We search 12 crystals of space group R3m for a formation energy of -0.443 eV/atom, within 0.020 eV/atom, with one PBE+D3 calculation in SIESTA per candidate.

Each candidate's mean atomic mass, already known, is listed in the table.

| candidate | mean atomic mass (u) |
|---|---|
| Zn5Te4Se | 91.6 |
| In2TeSe | 109.1 |
| BiSbTe2Se | 133.0 |
| CsClO3 | 43.3 |
| Al2PN | 24.7 |
| CdHgTeS | 118.2 |
| BiSbTe3 | 142.7 |
| GaInS2 | 62.2 |
| Hg6PbTe7 | 164.6 |
| ZnCdTeSe | 96.1 |
| Al2GaIn2Sb5 | 96.2 |
| InSe | 96.9 |

Among crystals of space group R3m, a higher mean atomic mass has mostly gone with a higher formation energy in earlier results. The choice is guided by this.

BiSbTe3 comes first and gives -0.196 eV/atom. The value exceeds the target, so In2TeSe, with a lower mean atomic mass of 109.1 u, comes next and gives -0.448 eV/atom. This crystal matches the target of -0.443 eV/atom within tolerance and is the one sought, found after two runs.